## Which biaxial strain in the (100) plane gives SrRuO3 (Pnma) the required strain normal to the plane

PET-OMat-S calculations in UPET locate the biaxial strain in the (100) plane that gives SrRuO3 (Pnma) a strain normal to the plane of 2.55 %, within 0.20 %. We can run calculations only at -2.4, -1.2, +1.2 and +2.4 %.

Starting at +1.2 %, the result is −1.17 %.

The current result is too low, and a crystal that is stretched in a plane usually gets thinner across it. The search therefore tries −2.4 % next and obtains 2.58 %.

That meets the target of 2.55 % within the tolerance, and the search stops.

Interpolation places exactly 2.55 % at about −2.37 %.